Runs at different values of the biaxial strain in the (001) plane were performed with PBE in VASP in order to bring the volume per atom of Sn (diamond) to 36.434 Å³, within 0.040 Å³. Runs can be carried out at -1, -0.5, 0, +0.5 and +1 % and at no other settings.

The search is started at 0 %, which yields 36.815 Å³.

It is known that stretching a crystal usually gives it more volume. With the value so far too high, −1 % was therefore calculated next, giving 36.442 Å³. The result therefore agrees with the target of 36.434 Å³ within the tolerance, so no further runs were made. In total, two runs were required.